This search finds the thickness of a hydrogen-capped film with (001) faces that gives Si (diamond) an electron affinity of 3.83 eV, within 0.03 eV. Each run is a PBE calculation in Quantum ESPRESSO 7.5. All calculations use structures previously relaxed with PBEsol. No setting other than 5.4, 8.2, 10.9 and 13.6 Å can be run.

Run one, at 13.6 Å: 3.92 eV.

Starting from an end of the range gave a value that was too high. All remaining settings lie on one side, and 10.9 Å is next. The result is 3.83 eV.

The value falls within the tolerance, and no further runs are needed.